## Finding a crystal of the right shear modulus among crystals that contain oxygen

The question is which of 11 crystals that contain oxygen has a shear modulus of 40 GPa to within 2 GPa. The shear modulus is obtained candidate by candidate from WC calculations in SIESTA 5.4.2.

From earlier calculations, the formation energy of each candidate is already known, and the values are listed below.

```
candidate     structure  formation energy (eV/atom)
Ba2BiSbCl2O4       Amm2                       -2.18
TaNbP2O10          P4mm                       -2.54
BaAu2O2        I4_1/amd                       -1.19
Ba2ZrSnO6         Fm-3m                       -2.94
ScInCu2O4         P-3m1                       -1.85
HfTiPb2O6          Amm2                       -2.59
Sr2TiPbO6         Fm-3m                       -2.61
HfGeO4            I-4m2                       -2.54
BaTi2SnO6          Amm2                       -2.89
ScGaO3             R-3c                       -2.72
MgZnO2           Pmc2_1                       -2.23
```

Within crystals that contain oxygen, those with a higher formation energy have in earlier results mostly shown a lower shear modulus, so the formation energy serves as a guide when choosing among the candidates. The search starts with BaAu2O2, for which the result is 18 GPa. Since the result is below the target, we turn to a crystal with a lower formation energy, namely ScInCu2O4 (-1.85 eV/atom). It gives 35 GPa. The linear estimate from the last two results is a formation energy of roughly -2.04 eV/atom. Among those left, Ba2BiSbCl2O4, at -2.18 eV/atom, is nearest, and its calculation gives 22 GPa. The result for Ba2BiSbCl2O4 does not follow the expected trend and lies further from the target. So the formation energy is not all that counts, and the search goes on. Since the result is below the target, we turn to a crystal with a lower formation energy, namely TaNbP2O10 (-2.54 eV/atom). It gives 70 GPa. Taking the last two results as points on a straight line places the target at a formation energy near -2.31 eV/atom. With -2.23 eV/atom, MgZnO2 is the nearest remaining candidate. It gives 39 GPa. This crystal satisfies the target of 40 GPa, which ends the search.